This search runs through 13 crystals of three elements one by one. It stops at a mean nearest-neighbour distance of 2.46 Å, within 0.03 Å. All calculations use optB88-vdW in SIESTA 5.4.2.

The mean atomic mass of all candidates is already at hand:

| candidate | mean atomic mass (u) |
|---|---|
| Mg4PI5 (P-62m) | 76.3 |
| Mn2AsBr (P3m1) | 66.2 |
| NbRuAs (half-Heusler) | 89.6 |
| In2CO (P3m1) | 64.4 |
| HfGeO4 (P2/c) | 52.5 |
| Ge2SeS (Pmn2_1) | 64.1 |
| NaSi2N3 (Cmc2_1) | 20.2 |
| Ti2I3Cl3 (Pm) | 72.8 |
| Na4Br3Cl (Pm-3m) | 45.9 |
| AlIn3N4 (Cm) | 53.4 |
| NbRuP (half-Heusler) | 75.0 |
| Ga2BiBr (P-6m2) | 107.1 |
| Be4Se3S (P-43m) | 38.1 |

Earlier results cover crystals of three elements. In these, the mean nearest-neighbour distance is mostly larger where the mean atomic mass is higher. The search uses this as a guide.

1. The opening candidate, AlIn3N4, yields 2.05 Å.
2. The result is too low. Next is Mg4PI5, with a higher mean atomic mass (76.3 u). It gives 2.70 Å.
3. A straight line through the last two results puts the target at a mean atomic mass of about 67.8 u. Of the remaining candidates, Mn2AsBr comes nearest, at 66.2 u. It gives 2.48 Å.

This crystal fits the requirement. No further candidates are needed.